We wish to determine the biaxial strain in the (001) plane that brings the density of PtRu (P4/mmm) to 17.51 g/cm³, to within 0.03 g/cm³. The calculations are made in GPAW with LDA. In the present case, a calculation can be run at -1.6, -0.8, 0, +0.8 and +1.6 % only.

We begin at 0 % and obtain 17.79 g/cm³. Our result is too high, and we use what is known to decide the next step. As stretching a crystal usually lowers its density, the appropriate setting is +0.8 %. With it we obtain 17.65 g/cm³. Assuming a straight line through the two most recent points, we expect the target at about +1.60 %. The run at +1.6 %, the nearest available setting, gives 17.52 g/cm³. This lies within the tolerance, and we stop the search at this point.